# Which of the crystals of 5 elements has the wanted bulk modulus

We are looking for a bulk modulus of 38 GPa, within 4 GPa, among 16 crystals of 5 elements. The bulk modulus is calculated for one crystal at a time, with PET-MAD-S 1.6 in UPET. Here is the mean nearest-neighbour distance of each candidate, taken from earlier calculations.

| candidate | structure | mean nearest-neighbour distance (Å) |
|---|---|---|
| InCd2SbS4Br2 | Cm | 2.590 |
| RbKY2Cd2As4 | Cm | 2.888 |
| ScAlIn4As4N2 | P3m1 | 2.316 |
| Au4Pb2SbAsP2 | Cm | 2.481 |
| Al3In3Sb2AsP3 | P1 | 2.500 |
| Ba2Cd2BiAsF2 | P2_1/m | 2.726 |
| Ga2In4Sb3AsP2 | P1 | 2.530 |
| AlIn4BAs5P | Cm | 2.409 |
| Cu2HgSiSeS3 | Cm | 2.258 |
| Mg2GeSnAs2P2 | C2 | 2.449 |
| YSc4AlIn2N8 | C2/m | 2.229 |
| ZrHfTi2Si2Ge2 | Pm | 2.573 |
| CsK3Ag2BiSb | Pm | 3.198 |
| Cu2SeC2SN2 | Pm | 1.491 |
| Ga6SbAs3PN | Cm | 2.299 |
| Ga2In2SbAsP2 | Cm | 2.470 |

Earlier results for crystals of 5 elements show that those with a larger mean nearest-neighbour distance mostly have a lower bulk modulus. We use this to guide the choice.

1. We start with Al3In3Sb2AsP3, which gives 59 GPa.
2. Too high a result points to a larger mean nearest-neighbour distance, and Ba2Cd2BiAsF2, at 2.726 Å, is calculated next, yielding 41 GPa.

So Ba2Cd2BiAsF2 is our answer, with 41 GPa. We reached it in two runs.